We want the volume per atom of Li2TaNbO6 (C2) to come to 11.64 Å³, within 0.03 Å³, by changing the biaxial strain in the (001) plane. Calculations with r2SCAN in the unnamed code show when it does. The choice is limited to -2.25, -1.5, -0.75 and 0 %, the only settings at which runs can be made.

A first run at 0 % gives 12.02 Å³. Because stretching a crystal usually gives it more volume, a value that is too high points to -0.75 %. That run gives 11.82 Å³. A linear estimate from the last two runs points to about -1.43 %, so we run at -1.5 %, the closest setting, and get 11.63 Å³. This meets the target within the tolerance, and the search ends.